# Screening crystals that contain zinc by effective hole mass

Among 8 crystals that contain zinc, one with an effective hole mass of 0.624 mₑ to within 0.040 mₑ is sought. Each candidate in turn is calculated with PBE+D3(BJ)+U in VASP 6.6.1.

Earlier calculations give the band gap of each candidate, as listed below.

| candidate | band gap (eV) |
|---|---|
| ZnSiN2 (Pna2_1) | 4.11 |
| Mg2Zn3CdSe6 (P31m) | 1.61 |
| MgZn3Cd2Se3S3 (P31m) | 1.13 |
| Li4ZnCd3As4 (P-43m) | 0.37 |
| ZnSnO2 (P4mm) | 1.58 |
| MgZn2CdS4 (P3m1) | 1.90 |
| Mg2Zn3CdSe3S3 (P31m) | 1.53 |
| MgZn3Cd2Se6 (P31m) | 1.24 |

Earlier results for crystals that contain zinc show that those with a larger band gap mostly have a larger effective hole mass. This relation guides the choice among the candidates.

Mg2Zn3CdSe3S3 is taken first, with a result of 0.490 mₑ.

The result is too low. The next candidate therefore has a larger band gap: MgZn2CdS4, at 1.90 eV, which gives 0.603 mₑ.

This crystal meets the target, and the search ends after two runs.